This entry seeks the share of Ge replaced by Si at which Ge (diamond) has a mean nearest-neighbour distance of 2.3613 Å. A deviation of 0.0030 Å is accepted. The runs use PBEsol in VASP 6.6.1. Only the settings 0, 12.5, 50, 75 and 100 % are available for runs.

The first run, at 50 %, gives 2.3985 Å. The result is too high. A second point is needed to find the direction. At 100 % the value is 2.3537 Å. The target falls between the runs at 50 % and 100 %. The next run is placed at 75 %. The result is 2.3676 Å. Between 75 % and 100 % there is no further setting. Their results enclose the target of 2.3613 Å. Each misses the tolerance. The best available result is 2.3676 Å, from 75 %. Interpolating linearly gives about 86 % for the target.